At which share of C replaced by Si does the mean nearest-neighbour distance of C (diamond) come to 1.62 Å, within 0.03 Å? To answer this, MACE-MPA-0 calculations are run in MACE at several settings. No run can be made at settings other than 0, 12.5, 50, 87.5 and 100 %.

The starting point is 0 %, and the result there is 1.55 Å. The first run used the setting at one end of the available range, and its result was too low. Only settings on one side of it remain, so the next run uses 50 %, which gives 1.90 Å. From the last two runs, a linear estimate puts the target at about 10 %. The run is made at 12.5 %, the nearest available setting, and gives 1.63 Å. This result is within the tolerance, so the search ends here.